### A target linear thermal expansion coefficient at 300 K among crystals that contain lithium

Target: a linear thermal expansion coefficient at 300 K of 13.7 ×10⁻⁶/K, give or take 0.3 ×10⁻⁶/K. Candidates: 8 crystals that contain lithium. Method: PET-OMAD-S in UPET, one crystal per run. The table lists the bulk modulus of every candidate, taken from earlier calculations.

```json
[
  {"candidate": "LiAl", "structure": "Fd-3m", "bulk modulus (GPa)": 47.0},
  {"candidate": "Li2AuSn", "structure": "F-43m", "bulk modulus (GPa)": 63.1},
  {"candidate": "Li2AgSn", "structure": "F-43m", "bulk modulus (GPa)": 52.1},
  {"candidate": "Li2CuSn", "structure": "F-43m", "bulk modulus (GPa)": 55.7},
  {"candidate": "Li4Zn4As3P", "structure": "P-43m", "bulk modulus (GPa)": 61.1},
  {"candidate": "Li2AlRh", "structure": "F-43m", "bulk modulus (GPa)": 84.6},
  {"candidate": "Li2GaPd", "structure": "F-43m", "bulk modulus (GPa)": 72.7},
  {"candidate": "NaLi5Sb2", "structure": "P3m1", "bulk modulus (GPa)": 25.9}
]
```

In earlier results for crystals that contain lithium, bulk modulus and linear thermal expansion coefficient at 300 K mostly move in opposite directions: a higher bulk modulus, a smaller linear thermal expansion coefficient at 300 K. That tells us where to look. We start with Li2AuSn, which gives 21.1 ×10⁻⁶/K. The result is above the target, so we move to a higher bulk modulus. Li2AlRh has 84.6 GPa and gives 13.6 ×10⁻⁶/K. That fits, so the search stops with this crystal after two runs.